Calculations with Tersoff in LAMMPS tell us at which biaxial strain in the (0001) plane the volume per atom of Si2Ge3 (R-3m) equals 22.4 Å³ within 0.1 Å³. The available runs use -2.4, -1.2, 0, +1.2 and +2.4 %, and nothing lies in between.

We start at 0 % and obtain 21.5 Å³. At this point the value is too low. The next run uses +1.2 %, because stretching a crystal usually gives it more volume, and it gives 21.9 Å³. A linear estimate from the last two runs puts the target near +2.7 %. We run the nearest available setting, +2.4 %, and obtain 22.4 Å³. This meets the target of 22.4 Å³ within the tolerance, after three runs in total.